To find where the volume per atom of In2BiP (R3m) comes to 31.62 Å³, within 0.02 Å³, we vary the strain along [11-20] under uniaxial stress and calculate each setting with PET-MAD-S 1.6 in UPET. Only the settings -2.4, -1.6, -0.8 and 0 % are available for calculation.

At −2.4 %, the calculation returns 31.30 Å³. The value so far is too low. Since stretching a crystal usually gives it more volume, the next run moves to −1.6 %, which gives 31.40 Å³. A straight line through the last two runs reaches the target at about +0.16 %. The nearest available setting is 0 %, and it gives 31.61 Å³. The value falls inside the tolerance around the target, which ends the search after three runs.